Here we search for one setting. What strain along [010] under uniaxial stress brings the density of Pd2Pt4Si2Ge (Immm) to 12.75 g/cm³? We accept any result within 0.01 g/cm³. The runs use UPET 0.3.1 with PET-OMat-S. Our choice is limited to -1.5, 0, +1.5 and +3 %. Any other setting is outside what we can compute.

We begin with a run at -1.5 %. It returns 12.84 g/cm³. So far the value is too high. Since stretching a crystal usually lowers its density, the search moves to +1.5 %. That run gives 12.78 g/cm³. Draw a straight line through the last two runs. It reaches the target at about +3.0 %. The nearest available setting is +3 %. It gives 12.75 g/cm³. That does it. The setting +3 % gives 12.75 g/cm³, which meets the target of 12.75 g/cm³, after three runs.